The question is which biaxial strain in the (0001) plane brings the in-plane stress of Re (hcp) to 8.065 GPa, with a tolerance of 2.000 GPa. It is answered with r2SCAN calculations in the unnamed code. Only the following settings can be computed: -2.4, -1.2, +1.2 and +2.4 %.

The first run, at -1.2 %, gives -10.639 GPa.

The last result is too low. Given that more stretching needs more tensile stress, the search moves to +2.4 %. This setting yields 15.565 GPa.

A linear estimate based on the last two runs gives roughly +1.4 %. The next run uses +1.2 %, nearest to that, and yields 8.299 GPa.

This meets the target within the tolerance. The search ends after three runs.